Targeting a given density within crystals of space group I4/mmm

Which of 11 crystals of space group I4/mmm has a density of 14.92 g/cm³ within 0.30 g/cm³? To answer this, the density was calculated candidate by candidate using PBE in VASP.

The following table lists the known mean atomic mass of each candidate.

```
candidate  mean atomic mass (u)
Al6O                       25.4
InW2                      160.8
Ho2O                      115.3
Ti3W                       81.9
Mg2CdS3                    42.9
Li3H2                       4.6
GaAl3N4                    25.8
Na3Be                      19.5
Zn2CdTe3                  104.3
Cs3H                       99.9
TiRu2                      83.3
```

Among crystals of space group I4/mmm, a higher mean atomic mass has mostly gone with a higher density in earlier results, and the selection was made accordingly. The search starts with Ti3W, which gives 8.17 g/cm³. The result is too low. The next candidate, InW2, has a higher mean atomic mass (160.8 u) and gives 14.99 g/cm³. This crystal meets the criterion, and the search stops here.